# A search among crystals that contain arsenic for a prescribed band gap

The target is a band gap of 1.75 eV, within 0.07 eV, among 14 crystals that contain arsenic. The band gap is obtained for one candidate at a time from r2SCAN+D3(BJ) calculations in VASP. The calculations were performed on structures relaxed beforehand with PBE. Prior to the search, the mean atomic mass of each candidate is known. These values are given below.

| candidate | structure | mean atomic mass (u) |
|---|---|---|
| Al3Ga3As4P2 | Pmn2_1 | 54.3 |
| Ga3SbAsP | Cm | 72.8 |
| Ga3As2P | P3m1 | 65.0 |
| Ga4As3P | I-42m | 66.8 |
| AlGaSbAs | R3m | 73.3 |
| In3SbAs2 | Imm2 | 102.7 |
| Mg4ZnCdAs4 | P-4m2 | 57.5 |
| AlGaIn2As4 | P3m1 | 78.3 |
| Al3As2P | P3m1 | 43.6 |
| Al3As2P | I-4m2 | 43.6 |
| GaSbAsN | Pm | 70.1 |
| Ga2In3Sb2As3 | R3m | 95.2 |
| AlIn3Sb3As | Pmmm | 101.5 |
| Ga3SbAs2 | P3m1 | 80.1 |

Earlier results for crystals that contain arsenic show that those with a higher mean atomic mass mostly have a smaller band gap. This guides the choice of candidates.

Starting with Ga4As3P, the calculation gives a band gap of 0.95 eV. With the value too low, Al3As2P (P3m1) is chosen next for its lower mean atomic mass of 43.6 u. Its result is 1.76 eV. This identifies the crystal sought, after two runs.